Calculations with TPSS in VASP search 11 crystals of four elements for a band gap of 2.48 eV, within 0.09 eV. One candidate is calculated at a time. Before the calculations, all structures were relaxed with HSE06. The mean atomic mass of each candidate is already known. It is listed below.

```
candidate    structure  mean atomic mass (u)
CuSeCN             R3m                    42
Mg2AlAgS4        I-42m                    39
MgSiSbAs    I2_12_12_1                    62
Al3AgP2Te2       P-4m2                    63
Pb8Te3SeS4          Pm                   140
ZnCdSi2As4         I-4                    67
Pb8TeSe3S4          Pm                   134
Mg2AlAgS4         Aem2                    39
ZnHg2PbTe4         R3m                   148
MgSiSbAs           P-4                    62
Mg2AlAgS4          I-4                    39
```

Earlier results for crystals of four elements show that those with a higher mean atomic mass mostly have a smaller band gap. This trend guided the choice of candidates.

First, Pb8Te3SeS4 is tried. It gives a band gap of 0.44 eV. This falls short of the target. Mg2AlAgS4 (I-42m) is chosen next, since its mean atomic mass of 39 u is lower. The result is 2.55 eV. With 2.55 eV, Mg2AlAgS4 (I-42m) meets the target. The search ends here.